**A target Fermi velocity among crystals of space group Pmma**

Question: which of 10 crystals of space group Pmma has a Fermi velocity of 15.1 ×10⁵ m/s, within 0.3 ×10⁵ m/s? The Fermi velocity is calculated with PBEsol in VASP, one candidate at a time. Each candidate's mean nearest-neighbour distance, as found in earlier calculations, is given in the table.

| candidate | mean nearest-neighbour distance (Å) |
|---|---|
| NbAg | 2.735 |
| PtW | 2.734 |
| Bi | 3.216 |
| NbRh | 2.720 |
| VPt | 2.651 |
| CoMo | 2.561 |
| MgCd | 3.017 |
| PtMo | 2.718 |
| CoPt | 2.579 |
| TaPt | 2.776 |

Guide: among crystals of space group Pmma, earlier results link a larger mean nearest-neighbour distance with a higher Fermi velocity in most cases.

CoPt is calculated first and gives 3.2 ×10⁵ m/s. The value falls short of the target, so the choice moves to a larger mean nearest-neighbour distance. Bi (3.216 Å) gives 15.1 ×10⁵ m/s. That is the crystal we were looking for, found after two runs.